So, for ScInN2 (P-3m1): which strain along [0001] under uniaxial stress brings its band gap to 0.61 eV, to within 0.01 eV? We'll work it out with PBE, using Quantum ESPRESSO. Keep in mind that the choices are -2.4, -1.2, 0, +1.2 and +2.4 %. We can't do a run at any other setting.

The first run, at 0 %, gives 0.72 eV. The value is above the target, but one run doesn't tell us which way to move. At +2.4 % we get 0.61 eV. So we're within the tolerance, and that ends the search.